**How the strain along [110] under uniaxial stress can be chosen to give Cu2ZnSnS4 (I-4) a set volume per atom**

The question for Cu2ZnSnS4 (I-4) is this: at which strain along [110] under uniaxial stress does its volume per atom come to 19.97 Å³, within 0.01 Å³? Calculations with HSE06 in VASP 6.6.1 will tell us. In answering this, we are restricted to the settings at which a run can be made, namely -3.6, -2.4, -1.2 and 0 %.

We begin at -1.2 %, where the calculation yields 20.07 Å³.

To correct a value that is too high, we use the fact that stretching a crystal usually gives it more volume. It points to -3.6 % as the next setting, for which we find 19.87 Å³.

A straight line through the last two runs reaches the target at about -2.4 %. The nearest available setting is -2.4 %, which gives 19.97 Å³.

Since this is within the tolerance of the target, the search ends at this point.